### Searching crystals of space group R3m for a target effective hole mass

We look for a crystal with an effective hole mass of 0.488 mₑ, give or take 0.020 mₑ, among 12 crystals of space group R3m. The effective hole mass is computed for one candidate after another, with PBE in VASP 6.6.1.

We already have the minimum direct gap for all candidates from earlier calculations. Here they are:

```
candidate,minimum direct gap (eV)
Sc2AlIn2N5,2.02
MgZn4Se2S3,1.44
Al3In2As5,0.53
Be3HgTe2S2,0.85
Mg4CdSe5,1.63
Li2ZnCdP2,0.88
Mg5TeSe2S2,1.34
Al4Ga3As7,0.78
Zn6HgTe7,0.36
AlInB2N4,0.78
B5P4N,0.90
KIO3,2.55
```

Among crystals of space group R3m, a larger minimum direct gap has mostly gone with a larger effective hole mass in earlier results. We use that to guide the choice. The search begins with Al3In2As5. Its effective hole mass is 0.119 mₑ. Too low a value calls for a larger minimum direct gap. The candidate Mg4CdSe5, with 1.63 eV, is calculated next and gives 0.477 mₑ. With that, the crystal we were after is found, after two runs.